Films with (100) faces that contain vanadium: finding a crystal by its work function

Among 12 films with (100) faces that contain vanadium, find one with a work function of 3.69 eV to within 0.08 eV. Each candidate needs its own PBE calculation in VASP.

Below is the mean nearest-neighbour distance for each candidate. These values come from earlier calculations.

| candidate | crystal structure | film | mean nearest-neighbour distance (Å) |
|---|---|---|---|
| TiVW2N2(100) | Imm2 | 8.4 Å | 2.06 |
| VCo2NiSi2(100) | Pmn2_1 | 7.3 Å | 2.25 |
| TaVO4(100) | Cmmm | 13.2 Å | 1.93 |
| TaV(100) | Cmmm | 8.0 Å | 2.61 |
| VO2(100) | P4_2/mnm | 11.5 Å | 1.86 |
| VMnP(100) | P4/nmm | 3.5 Å | 2.39 |
| NbVO4(100) | Imm2 | 8.0 Å | 1.85 |
| V3Mn3Se2O10(100) | – | 10 Å, Se at the surface | 1.94 |
| Ta3V2W5(100) | – | 8 Å, V at the surface | 2.68 |
| TiVO4(100) | P-42_1m | 9.2 Å | 1.83 |
| VWO4(100) | Cmmm | 13.3 Å | 1.91 |
| VWN2(100) | Imm2 | 8.5 Å | 2.06 |

For films with (100) faces that contain vanadium, earlier results link mean nearest-neighbour distance and work function. Where the mean nearest-neighbour distance is larger, the work function is mostly smaller. That steers the search.

1. Start with VWO4(100). The calculated work function is 4.66 eV.
2. That is too high. So we pick a crystal with a larger mean nearest-neighbour distance: VCo2NiSi2(100), whose mean nearest-neighbour distance is 2.25 Å. It gives 4.68 eV.
3. So VCo2NiSi2(100) moved us away from the target. The rule of thumb fails here, and the mean nearest-neighbour distance is not the whole story. The search goes on. A larger mean nearest-neighbour distance should bring the value down. So we try Ta3V2W5(100), at 2.68 Å. The result is 3.66 eV.

The search ends with Ta3V2W5(100), at 3.66 eV, after three runs.